I have 9 crystals that contain gallium to choose from, and I want one with a minimum direct gap of 0.652 eV within 0.100 eV. I compute the minimum direct gap for one candidate at a time, with LAK in VASP 6.6.1. The crystal structures used here had already been relaxed with PBE before I ran these calculations.

The mean atomic mass of each candidate is already known and is listed below.

\begin{tabular}{lr}
\hline
candidate & mean atomic mass (u) \\
\hline
LuAlGa2O6 (Cm) & 44 \\
Al2GaBN4 (Pm) & 24 \\
Al5GaIn2N8 (P3m1) & 34 \\
Y2Sc2GaN5 (R3m) & 41 \\
AlGa6InN8 (P-42m) & 42 \\
GaAl3N4 (Pm) & 26 \\
Al2Ga3Sb5 (I-4m2) & 87 \\
Al2GaIn2Sb5 (Imm2) & 96 \\
Al3GaO6 (R3) & 25 \\
\hline
\end{tabular}

Earlier results for crystals that contain gallium indicate that the minimum direct gap tends to be smaller when the mean atomic mass is higher, so I chose candidates with this in mind. First I calculated Y2Sc2GaN5, and the minimum direct gap is 1.770 eV. Above target, so the next candidate is LuAlGa2O6, with a higher mean atomic mass of 44 u. It gives 3.557 eV. The result for LuAlGa2O6 moved away from the target, against the rule of thumb, so the mean atomic mass is not all that counts. I continue the search. Since the result is too high, I moved to Al2Ga3Sb5, whose mean atomic mass is higher at 87 u. The result is 0.853 eV. From a linear estimate over the last two runs, the mean atomic mass should be about 90 u. The closest remaining candidate is Al2GaIn2Sb5 at 96 u, which gives 0.707 eV. With this result, I have found the crystal I was looking for, after four runs.